Dependence of the mean nearest-neighbour distance of Sc6In2O (Fm-3m) on the thickness of a film with (111) faces

Calculations with r2SCAN+D3(BJ), performed in the unnamed plane-wave code, are used to find the thickness of a film with (111) faces at which Sc6In2O (Fm-3m) has a mean nearest-neighbour distance of 2.4208 Å, allowing a deviation of 0.0006 Å. Calculations are available only at the settings 5.1, 10.3, 15.4 and 20.5 Å.

At 20.5 Å, the first calculation yields 2.4191 Å. The result of the first run, made at an end of the range, is too low. Only settings on one side are left, and 15.4 Å comes next, giving 2.4205 Å. The result falls within the tolerance, which ends the search after two runs.